### Determination of the share of Tl replaced by Cs at which Tl2SnCl6 (Fm-3m) attains a prescribed mean nearest-neighbour distance

Calculations with r2SCAN+rVV10, performed with the unnamed plane-wave code, are used to establish at which share of Tl replaced by Cs the mean nearest-neighbour distance of Tl2SnCl6 (Fm-3m) comes to 2.6716 Å within 0.0020 Å. The settings open to calculation are restricted to 0, 25, 50, 75 and 100 %.

The search is begun at 25 %, where 2.6784 Å is obtained.

The result lies above the target, and one run does not indicate the direction of change. A second run is therefore made at 0 %, giving 2.6719 Å. Since this falls within the tolerance, the search is complete, two runs having been made.